### The shear modulus across crystals that contain zinc: a search for a set value

Among 12 crystals that contain zinc, one with a shear modulus of 36.65 GPa to within 2.00 GPa is sought. Candidates are calculated one after another, using SevenNet-0 in SevenNet. For each candidate, the formation energy from earlier calculations is given in the following table.

```
candidate           formation energy (eV/atom)
MgZnGeO4 (Imma)                         -1.957
MgZnCd2O4 (Pm)                          -1.532
Zn3AlGaO6 (R3m)                         -1.845
Mg2ZnCd3Se6 (P2/m)                      -0.693
MgZn2CuO4 (P-42m)                       -1.463
MgZnGe4O10 (Amm2)                       -1.746
Zn5PbSe6 (P3m1)                         -0.659
ZnGeO3 (R-3)                            -1.591
MgHfZnSe4 (C2/m)                        -1.004
Mg3ZnCdO5 (P2/m)                        -2.072
Sc2ZnO4 (spinel)                        -2.942
Zn6As3P (R-3m)                          -0.032
```

Within crystals that contain zinc, earlier results associate a higher formation energy mostly with a lower shear modulus, which guides the choice.

The first calculation, for Zn6As3P, gives 15.21 GPa.

As the result lies below the target, Mg2ZnCd3Se6 is chosen next for its lower formation energy of -0.693 eV/atom. It yields 18.18 GPa.

With the value too low, the next choice is MgZn2CuO4, whose formation energy of -1.463 eV/atom is lower. The calculation gives 27.47 GPa.

From the last two results, a linear estimate locates the target at a formation energy of about -2.224 eV/atom. Mg3ZnCdO5, at -2.072 eV/atom, is the closest candidate left and gives 60.76 GPa.

Joining the two latest results by a straight line gives a formation energy of roughly -1.631 eV/atom for the target. Among those left, ZnGeO3, with -1.591 eV/atom, lies nearest. Its result is 35.86 GPa.

With this result the target of 36.65 GPa is met within the tolerance, and the search among the crystals ends here.